## Finding the biaxial strain in the (001) plane that gives V2MoO8 (Cmm2) a desired minimum direct gap

The question here is at which biaxial strain in the (001) plane the minimum direct gap of V2MoO8 (Cmm2) reaches 1.637 eV, within 0.020 eV. Calculations with PBEsol+U in VASP are used to answer it. These calculations start from structures previously relaxed with r2SCAN. Calculations are available only at the following settings: -2, -1, 0, +1 and +2 %.

The first run, at 0 %, gives 1.731 eV.

This is too high, and from one run alone we cannot tell which way to go. A second run at −1 % gives 1.811 eV.

From a linear estimate based on the last two runs, the target should be reached near +1.2 %. The closest setting we can use is +1 %, and it yields 1.646 eV.

The result lies within the tolerance of the target value, so no further runs are needed.